Biaxial strain in the (001) plane required for a given density of Rb2PdTe2 (Immm)

Calculations with LDA in GPAW were used to establish at which biaxial strain in the (001) plane the density of Rb2PdTe2 (Immm) comes to 5.2 g/cm³, with a tolerance of 0.1 g/cm³. Only the settings -1.5, 0, +1.5 and +3 % can be used for the runs.

The first run, at 0 %, gave 5.5 g/cm³.

It is known that stretching a crystal usually lowers its density. Because the current value is too high, +3 % was chosen next, and it yielded 5.2 g/cm³. The required value of 5.2 g/cm³ is reproduced within the tolerance. No further settings were tried.